Objective: identify which of 10 crystals that contain phosphorus has a maximum zone-centre phonon frequency without LO shift of 506.6 cm⁻¹, within 6.0 cm⁻¹. The maximum zone-centre phonon frequency without LO shift is calculated for one candidate at a time with r2SCAN in the unnamed code.

The mean nearest-neighbour distance of each candidate, known from earlier calculations, is listed below.

| candidate | structure | mean nearest-neighbour distance (Å) |
|---|---|---|
| LaPO4 | I4_1/amd | 1.701 |
| MgCdGe2P4 | I-4 | 2.388 |
| Ga4SbAsP2 | R3m | 2.411 |
| Cu2AgPSe4 | I-42m | 2.348 |
| Ga6SbAs3P2 | P3m1 | 2.429 |
| Al4GaP5 | I-4 | 2.370 |
| AlGa3As2P2 | Cm | 2.389 |
| Ga5As3P2 | R3m | 2.400 |
| GaInAsP | Pmc2_1 | 2.435 |
| CdP2 | Pna2_1 | 2.299 |

The choice is guided by earlier results for crystals that contain phosphorus: in these, the maximum zone-centre phonon frequency without LO shift is mostly lower where the mean nearest-neighbour distance is larger.

Candidate 1: Ga5As3P2. Calculated maximum zone-centre phonon frequency without LO shift: 375.9 cm⁻¹. To raise the result, CdP2 is chosen, whose mean nearest-neighbour distance is smaller (2.299 Å). Its value is 463.7 cm⁻¹. Below target. Selecting a smaller mean nearest-neighbour distance: LaPO4, mean nearest-neighbour distance 1.701 Å, result 1025.0 cm⁻¹. Outcome: no match. Expected range of mean nearest-neighbour distance, derived from the results so far and the search rule: 1.701 Å to 2.299 Å. Untried candidates within this range: none. Closest computed value: 463.7 cm⁻¹, for CdP2. Runs performed: three runs.